The aim is to find the biaxial strain in the (001) plane at which MgZnAl4O8 (F-43m) attains a band gap of 6.68 eV (tolerance 0.01 eV). Calculations with PBE0@PBE in GPAW 26.7.0 are used to answer this. The geometries were not optimised in these runs but taken from relaxations performed with PBE. The runs were restricted to 0, +0.75, +1.5 and +2.25 %, and no other settings can be evaluated.

A first calculation is made at 0 %, with the result 6.89 eV. An extreme setting was used for the first run, and the resulting value exceeded the target. The remaining settings all lie on one side of it. Of these, +0.75 % came next and gave 6.82 eV. From the last two runs, a linear estimate puts the target at approximately +2.25 %. The nearest setting that can be used is +2.25 %, which gives 6.68 eV. This meets the target within the tolerance. The search concludes after three runs.